# Finding the strain along [0001] under uniaxial stress for a set uniaxial stress in SrScCu10 (P6/mmm)

The search varies the strain along [0001] under uniaxial stress until the uniaxial stress of SrScCu10 (P6/mmm) matches -4.7 GPa within 0.4 GPa, using PBE in GPAW 26.7.0. Only the settings -3, -1.5, +1.5 and +3 % are available for this search.

At +3 %, the first calculation gives 3.9 GPa. So far the result is too high, and more stretching needs more tensile stress. The next run therefore uses +1.5 % and yields 2.0 GPa. A straight line through the two latest results meets the target near -3.8 %. The closest available setting is -3 %, which gives -4.6 GPa. With this result inside the tolerance, the search concludes after three runs.